Which pressure gives ZrHf7Si8 (Pmmm) the wanted density of states near the Fermi level

We searched for the pressure that gave ZrHf7Si8 (Pmmm) a density of states near the Fermi level of 0.44 states/eV per atom, within 0.01 states/eV per atom. The calculations used PBEsol in VASP. We could run the calculations at 0, 4, 8 and 16 GPa and at no other settings.

At 16 GPa, the first run gave 0.41 states/eV per atom. The first run sat at the edge of the available settings, and its value came out too low. That left one side to search. 4 GPa came next and gave 0.47 states/eV per atom.

A straight line through the last two runs reached the target at about 10.0 GPa. The nearest available setting was 8 GPa. It gave 0.44 states/eV per atom. That fell within the tolerance. No further run was needed.